# Finding the share of Te replaced by Se that gives Li2AlGaTe4 (Pc) a target band gap

This page tracks a search for the share of Te replaced by Se that brings the band gap of Li2AlGaTe4 (Pc) to 2.5 eV within 0.1 eV, with each run done in VASP 6.6.1 at the r2SCAN level. Because runs can only be done at 0, 50, 75 and 100 %, the question has to be settled at one of these settings.

At 100 %, the first calculation yields 3.0 eV. Since the extreme setting we began with gave a value that was too high, the search could only proceed in one direction. Running 75 % next gave 2.7 eV.

The linear estimate from the last two runs is about 58 %. The closest setting we can use is 50 %, which yields 2.5 eV. This lies within the tolerance of the target, so the search ends here, after three runs.